The target was a lattice parameter c of 11.15 Å, within 0.02 Å, for Be3AlBi2P (P-6m2), to be reached by choosing the pressure. The calculations were done with PBE in GPAW. No runs were possible at settings other than 0, 2, 4 and 8 GPa.

At 8 GPa, the first result was 10.78 Å.
The last value was too low. The next setting, 2 GPa, was taken from the side indicated by the fact that pressure usually shortens the lattice parameters, and the run gave 11.04 Å.
A linear estimate from the last two runs put the target at about −0.5 GPa, so the next run was at 0 GPa, the closest setting available. It gave 11.15 Å.
The result matched the target of 11.15 Å within the tolerance, and no further runs were made.

The runs described above are collected in the table below, in the order in which they were performed.

| pressure (GPa) | c (Å) |
|---|---|
| 8 | 10.78 |
| 2 | 11.04 |
| 0 | 11.15 |